# Tuning the density of Al4SbAs3 (R3m) through the biaxial strain in the (0001) plane

Calculations with Quantum ESPRESSO 7.5, using PBE, are employed to determine the biaxial strain in the (0001) plane at which the density of Al4SbAs3 (R3m) equals 3.847 g/cm³ to within 0.010 g/cm³. Calculations are, however, available only at -2, -1, 0, +1 and +2 %, so the answer must be drawn from these settings alone.

At 0 %, the calculation yields 3.765 g/cm³. Because stretching a crystal usually lowers its density, a value that is too low indicates which side of the range to explore. The next run, at -2 %, yields 3.881 g/cm³.

A straight line through the last two runs reaches the target at about -1.4 %. The nearest available setting is -1 %, which gives 3.823 g/cm³. Thus no available setting reproduces the target of 3.847 g/cm³ to within the tolerance. It lies between the values obtained for the adjacent settings -2 % and -1 %. The closer is -1 %, with 3.823 g/cm³, and interpolating in a straight line between the two gives about -1.4 %.